Finding a wanted volume per atom among crystals of space group P31m

We search 15 crystals of space group P31m for one with a volume per atom of 33.702 Å³ to within 0.900 Å³, running r2SCAN calculations in VASP 6.6.1 one candidate at a time. The candidates and their mean atomic mass, which is known in advance, are as follows.

| candidate | mean atomic mass (u) |
|---|---|
| LuY3Al2O9 | 42.64 |
| Si5PbC6 | 34.97 |
| Al2Ga3InSb3N3 | 65.44 |
| TiTaN | 80.94 |
| Al2Ga3InAs3N3 | 53.73 |
| Sc3Al3Ga5BN12 | 30.97 |
| Al3Ga2InN6 | 34.94 |
| Mg3Zn5CdSe9 | 67.94 |
| Cd5HgTe6 | 127.35 |
| GaIn5As2N4 | 70.81 |
| ZrRuSb | 104.68 |
| GaSb5As2N4 | 73.70 |
| MgCd3Co2O6 | 47.95 |
| Al3GaIn2N6 | 38.70 |
| Ta5SiC6 | 83.74 |

For crystals of space group P31m, earlier results suggest a simple guide: a higher mean atomic mass usually comes with a larger volume per atom. The first candidate is LuY3Al2O9, with a volume per atom of 12.627 Å³. Too low. We move to ZrRuSb, whose mean atomic mass is higher at 104.68 u, and get 19.167 Å³. Since the result is below the target, we pick a crystal with a higher mean atomic mass, namely Cd5HgTe6 (127.35 u). It gives 35.334 Å³. This search ends without a hit. The guiding rule, together with the three runs made, suggests a mean atomic mass somewhere from 104.68 u to 127.35 u, yet every candidate left to try sits outside that range. The nearest value came from Cd5HgTe6, at 35.334 Å³.